**Finding the pressure at which SrZrO3 (cubic perovskite) has a desired volume per atom**

Using Quantum ESPRESSO with PBEsol, we searched for the pressure that brought the volume per atom of SrZrO3 (cubic perovskite) to 13.98 Å³, within a tolerance of 0.02 Å³. Only the settings 0, 1.5, 3 and 6 GPa were available for the calculations.

The first run, at 6 GPa, gave 13.62 Å³. The result was too low, so the next setting was taken on the side indicated by the relation that pressure lowers the volume per atom. 1.5 GPa was then calculated, giving 13.97 Å³. With this value within the tolerance, the search ended.